Finding the biaxial strain in its plane that gives Ga2In2Se3S (single layer) a chosen band gap

Our task is to find the biaxial strain in its plane for which the band gap of Ga2In2Se3S (single layer) comes to 1.41 eV, allowing a deviation of 0.04 eV. The calculations are done with PBEsol in SIESTA. Before these calculations, the structures had been relaxed with another method, r2SCAN. Keep in mind that the search is limited to the settings 0, +1.2, +2.4 and +4.8 %, because runs can only be carried out at these.

A first run at +4.8 % returns 0.79 eV. With the starting setting at one extreme and its result too low, the remaining options all lay in one direction. Following that direction, +1.2 % was run next and gave 1.41 eV. That is close enough to the target of 1.41 eV, and no further runs were needed. In total the search took two runs.